At which pressure does the mean nearest-neighbour distance of GeTe (R3m) reach 2.8264 Å, within 0.0020 Å? We answer this with a series of LDA calculations in SIESTA. Only the settings 0, 1.5, 3 and 6 GPa were available for the calculations, and any answer must be drawn from them.

A first calculation at 0 GPa gives 2.8363 Å. The value so far was too high. Because pressure usually brings the atoms closer together, the next run used 3 GPa, which gave 2.8161 Å. A linear estimate from the last two runs points to about 1.5 GPa, so we run at 1.5 GPa, the closest available setting, and obtain 2.8255 Å. This meets the target of 2.8264 Å within the tolerance, and the search stops.